# Which biaxial strain in the (001) plane gives La2CoO4 (I4/mmm) the density we want?

The task is to find the biaxial strain in the (001) plane at which La2CoO4 (I4/mmm) has a density of 7.60 g/cm³, within 0.02 g/cm³. I use PBEsol in the unnamed plane-wave code for the calculations. For this exercise, runs are possible at -2.4, -1.2, 0, +1.2 and +2.4 % only.

At 0 %, the first result is 7.40 g/cm³.

The current result is too low. I use the fact that stretching a crystal usually lowers its density to choose the side, and run -1.2 %. The result is 7.51 g/cm³.

According to a linear estimate from the last two runs, about -2.2 % should hit the target. The nearest available choice is -2.4 %. It yields 7.61 g/cm³.

The result lies within the tolerance, so I am done after three runs.